**Search over share of Ti replaced by Sn for a given lattice parameter b of MgTi2O5 (Cmcm)**

For MgTi2O5 (Cmcm), we look for the share of Ti replaced by Sn at which the lattice parameter b equals 10.22 Å within a tolerance of 0.03 Å. The answer is found by running LDA calculations in Quantum ESPRESSO 7.5 at several settings. The settings available for runs are 0, 25, 50, 75 and 100 %, and each run uses exactly one of them.

The first run, at 100 %, gives 10.28 Å. The search began at one end of the settings, where the result turned out too high. Only one direction was left open after that, and the following run, at 75 %, gave 10.12 Å. Between the neighbouring settings 75 % and 100 % the result passes the target of 10.22 Å, but neither of them lands within the tolerance, and no setting satisfies the search. The nearest result belongs to 100 %, with 10.28 Å. Interpolating linearly between the two gives an estimate of about 91 %.